There are 12 crystals of space group I-4 to choose from. We want one whose mean nearest-neighbour distance is 2.2402 Å, to within 0.0300 Å. The mean nearest-neighbour distance is calculated for each candidate in turn, with UPET 0.3.1 at the PET-MAD-S 1.6 level. Known values of mean atomic mass for the candidates:

| candidate | mean atomic mass (u) |
|---|---|
| Zn2SiSnN4 | 42 |
| YInAg2H8 | 36 |
| SnSiO4 | 35 |
| CdSO4 | 35 |
| ZnCu2GeSe4 | 73 |
| ZnAg2SiS4 | 55 |
| AlCuSn2P4 | 56 |
| Si4PbC5 | 38 |
| Li2AlInTe4 | 83 |
| Li2AlInS4 | 35 |
| YTlGe2N4 | 62 |
| Li2AlInSe4 | 59 |

For crystals of space group I-4, earlier results link mean atomic mass and mean nearest-neighbour distance. A higher mean atomic mass usually means a larger mean nearest-neighbour distance. The choice follows that link.

For Li2AlInTe4, the first candidate, we get 2.6840 Å.

Above target. The next choice is Li2AlInSe4, with a lower mean atomic mass of 59 u. Its result is 2.4626 Å.

The result is above the target. The next candidate should have a lower mean atomic mass. We take ZnAg2SiS4, whose mean atomic mass is 55 u, and get 2.2705 Å.

Since the value is too high, we look for a lower mean atomic mass. Zn2SiSnN4 has 42 u. It gives 1.8689 Å.

Status: finished, no crystal found. From the results and the search rule, the wanted crystal would need a mean atomic mass from 42 u to 55 u. No remaining candidate has a mean atomic mass in that span. The closest value was the one for ZnAg2SiS4, at 2.2705 Å.